This entry records a search for the biaxial strain in the (110) plane at which Ga4AsPN2 (I-42m) attains a mean nearest-neighbour distance of 2.138 Å to within 0.001 Å, using r2SCAN in VASP. For this question the available runs cover 0, +1, +2 and +3 % only.

At 0 %, the starting point, the calculation yields 2.123 Å. Given that stretching a crystal usually moves its atoms apart, a result that is too low calls for a move toward +1 %. The run there gives 2.131 Å. A linear estimate from the last two results puts the target near +1.9 %, so the next run is at +2 %, the closest setting available, and gives 2.138 Å. The result lies within the allowed deviation from the target, so the search ends after three runs.